Target: a strain normal to the plane of 0.4 % (within 0.1 %) for NbReSi2Ge2 (Cm). The biaxial strain in the (001) plane is varied and each setting is calculated with MACE-MPA-0 in MACE 0.3.16. The answer is limited to the computed settings, which are -1, -0.5, +0.5 and +1 %.

First run: +0.5 %, giving −0.3 %. So far the value is too low. It is known that a crystal that is stretched in a plane usually gets thinner across it. Accordingly −1 % is tried next and yields 0.7 %. The last two results, joined by a straight line, point to about −0.55 %. At −0.5 %, the nearest setting, the result is 0.4 %. This value is close enough to 0.4 %, so no further runs are needed. Total: three runs.